Screening crystals that contain selenium by maximum zone-centre phonon frequency without LO shift

We search 11 crystals that contain selenium for a maximum zone-centre phonon frequency without LO shift of 3222.7 cm⁻¹, within 8.0 cm⁻¹, calculating one candidate at a time with SevenNet-0 in SevenNet.

The mean atomic mass is known for each crystal, and we list it below:

```
candidate,mean atomic mass (u)
ScAlGaInSe6 (Cm),73.03
TaNbSe5 (I4mm),95.53
Cd3PbSe4 (R3m),107.54
Hg6SeS5 (P3m1),120.23
TaNbAl2Se8 (C2/m),79.97
HgSe (wurtzite),139.78
NaH6SeO6F (R3),14.87
GaInTeSe (Fmmm),97.78
MgHg5Se3S3 (P3m1),113.36
Ga2Se2S (Cm),65.89
Sn4Pb2Te3Se3 (P2/m),125.75
```

We lean on a trend from earlier results. In crystals that contain selenium, the ones with a higher mean atomic mass mostly show a lower maximum zone-centre phonon frequency without LO shift, and that tells us where to look.

Our first calculation, for Sn4Pb2Te3Se3, gives a maximum zone-centre phonon frequency without LO shift of 150.4 cm⁻¹.

The result is below the target, so we go for a lower mean atomic mass. With NaH6SeO6F, at 14.87 u, we get 3223.6 cm⁻¹.

This crystal fits 3222.7 cm⁻¹, and the search ends here after two runs.